The aim of this experiment is to find the pressure at which Zr2HfO6 (P-3m1) has a maximum zone-centre phonon frequency without LO shift of 603.2 cm⁻¹, with a tolerance of 1.0 cm⁻¹. The runs use PBE in the unnamed code. We can perform runs at 0, 2.5, 5, 7.5 and 10 GPa, but at no other settings.

At 0 GPa, the starting point, the calculation gives 595.1 cm⁻¹. The starting setting was the most extreme one available, and the value it produced was too low. It follows that the answer must lie among the settings on one side only. The next step therefore takes 5 GPa, with the result 609.8 cm⁻¹. A straight line through the last two runs reaches the target at about 2.8 GPa. The nearest available setting is 2.5 GPa, which gives 602.6 cm⁻¹. The deviation from the target is now within the tolerance. The search therefore ends after three runs.